Our target is a density of 10.2 g/cm³, within 0.2 g/cm³, among 11 crystals that contain silicon. Candidates are calculated one at a time with PBEsol in VASP. The mean atomic mass is already known for every candidate and is listed below.

| candidate | structure | mean atomic mass (u) |
|---|---|---|
| ZrSi2Ge2C | P3m1 | 51 |
| ZrHfW2Si4 | Pm | 94 |
| SiSn2C3 | Cm | 50 |
| ZrSiGe2O8 | Pmmm | 33 |
| SiGeSnCO8 | Imm2 | 30 |
| W2MoSi3C3 | I4mm | 65 |
| Pd3Pt3Si2 | Pmmm | 120 |
| Si2As3PO14 | P1 | 27 |
| TiNbSi2 | Pmm2 | 49 |
| CoPd6PtSi8 | Pm | 70 |
| SnSiO4 | P-42_1m | 35 |

Among crystals that contain silicon, a higher mean atomic mass has mostly gone together with a higher density in earlier results. This trend guides which candidate we try next.

The search starts with CoPd6PtSi8, which gives 8.2 g/cm³.

The result falls short of the target, which points to a higher mean atomic mass. We therefore take ZrHfW2Si4 (94 u) and obtain 10.1 g/cm³.

This is within the tolerance of the target value, so this crystal is the one we were looking for, found after two runs.